Calculations with r2SCAN in VASP are used to determine the biaxial strain in the (100) plane at which In2TeS (Fmmm) has an in-plane stress of -0.483 GPa, to within 0.090 GPa. Calculations are available only at the following settings: -2, -1, +1 and +2 %.

The search opens with a run at +1 %, which gives 0.436 GPa. The current value is too high, and the physics offers a clear guide here: more stretching needs more tensile stress. Following this, the search turns to -1 %, where the value is -0.453 GPa. The value falls within the tolerance, and the search stops here, having used two runs.